You want to know which of 11 crystals that contain germanium comes to a formation energy of -0.429 eV/atom, give or take 0.080 eV/atom. I work through them one at a time with PBEsol in CP2K.

Here is the mean nearest-neighbour distance for each candidate, as known from earlier calculations.

\begin{tabular}{lrr}
\hline
candidate & structure & mean nearest-neighbour distance (Å) \\
\hline
Si5GeSn2 & P3m1 & 2.4431 \\
GeSn & zinc blende & 2.6886 \\
Si7Ge3Sn4 & Imm2 & 2.4921 \\
Si6GeSn5 & P3m1 & 2.5023 \\
CuGeTeSe & P4/mmm & 2.7303 \\
Ge2SnPb & P-4m2 & 2.7233 \\
Ge2SnPb5C2 & R3m & 2.5828 \\
ZrGe3O8 & Cm & 1.8533 \\
Si2GeSnO8 & P1 & 1.6673 \\
Cu3Ge & Pmmn & 2.5704 \\
Si4GeSn3 & Cm & 2.5045 \\
\hline
\end{tabular}

The choice follows a trend from earlier results for crystals that contain germanium: a larger mean nearest-neighbour distance mostly comes with a higher formation energy. My first calculation is for Ge2SnPb5C2 and gives 0.874 eV/atom. The value is too high. Next is ZrGe3O8, with a smaller mean nearest-neighbour distance of 1.8533 Å, and it gives -1.950 eV/atom. The result falls short, so a crystal with a larger mean nearest-neighbour distance comes next. For Si5GeSn2 (2.4431 Å) I get 0.163 eV/atom. The search stops here. Going by the results and the rule that guides the search, the crystal we want has a mean nearest-neighbour distance from 1.8533 Å to 2.4431 Å. No remaining candidate falls there, and the nearest value I find is 0.163 eV/atom, for Si5GeSn2.